This search looks for the biaxial strain in the (110) plane at which the maximum zone-centre phonon frequency without LO shift of TiN (rock salt) comes to 508.24 cm⁻¹, within 2.00 cm⁻¹. Each run uses PET-OMat-S in UPET. Only the values -1.5, -0.75, 0, +0.75 and +1.5 % can be sampled in the calculations.

The search begins at +1.5 %, which gives 483.39 cm⁻¹. Run one used the outermost setting, and the value came out too low. The remaining settings are all on one side. The search moved to +0.75 %. This run gave 485.00 cm⁻¹.

The value moved toward the target but did not reach it. The next run goes further, to −0.75 %. It gives 508.78 cm⁻¹. This result lies close enough to the target of 508.24 cm⁻¹. The search stops after three runs. By interpolation, the value would be exactly 508.24 cm⁻¹ at about −0.716 %.